## Determination of the share of In replaced by Al that sets the lattice parameter c of Ga2In3Sb5 (C2)

Target: a lattice parameter c of 10.0772 Å for Ga2In3Sb5 (C2), within 0.0200 Å. Parameter: share of In replaced by Al. Method: SevenNet-l3i5 in SevenNet 0.13.0. Runs are limited to 0, 33.3, 66.7 and 100 %.

Run 1 at 100 % gives 9.8223 Å. Because the first run was made at an end setting and gave a value below the target, the search can continue on one side only. The next run uses 33.3 % and gives 10.0745 Å. This is within the tolerance, and the search ends.